Which of 12 crystals of space group P4/mmm has a mean nearest-neighbour distance of 2.253 Å, within 0.030 Å? To answer this, we calculated the mean nearest-neighbour distance of the candidates one at a time, with SevenNet-l3i5 in SevenNet 0.13.0.

For each candidate we already had the mean atomic mass, as shown in the following table.

```
candidate   mean atomic mass (u)
CuPd2Sn                     98.8
AgPt                       151.5
Zr2HfPb3O9                  75.1
LaScAl2O6                   33.4
BaZr2PbO6                   62.3
Ba2ZrRuO6                   56.3
RbKNb2O6                    40.6
LuAl2BiO6                   53.4
WMoN2                       77.0
BaSnSO2                     64.0
ZrNbN2                      53.0
K2CdPbCl6                   61.1
```

The selection was guided by the trend seen earlier for crystals of space group P4/mmm, in which a higher mean atomic mass mostly comes with a larger mean nearest-neighbour distance.

The first candidate was K2CdPbCl6, whose mean nearest-neighbour distance came out as 2.867 Å. With the value above the target, we moved to LaScAl2O6, whose mean atomic mass of 33.4 u is lower, and found 2.013 Å. The last two results, joined by a straight line, suggest a mean atomic mass of about 41.2 u. The nearest remaining candidate is RbKNb2O6 (40.6 u), for which we found 2.206 Å. Following a straight line through the previous two results, we looked for a mean atomic mass near 42.4 u. The best match left was ZrNbN2, with 53.0 u, and it gave 2.261 Å. With this result the sought crystal had been found, and no further candidates were examined.